The aim is to find the share of Ba replaced by Sr at which BaO (NiAs type) has a band gap of 4.75 eV, within 0.05 eV. Each run is a DD-r2SCANH calculation in VASP 6.6.1. The structures come from an earlier relaxation with r2SCAN. Only 0, 33.3, 66.7, 83.3 and 100 % are possible as settings for the runs.

The search starts at 83.3 %. The result is 5.49 eV.

This is above the target, and one run cannot tell which way to move. A second run at 33.3 % gives 4.97 eV.

A linear estimate from the last two runs points to about 12 %. The closest setting on offer is 0 %. It gives 4.73 eV.

This is within the tolerance, and the search ends after three runs.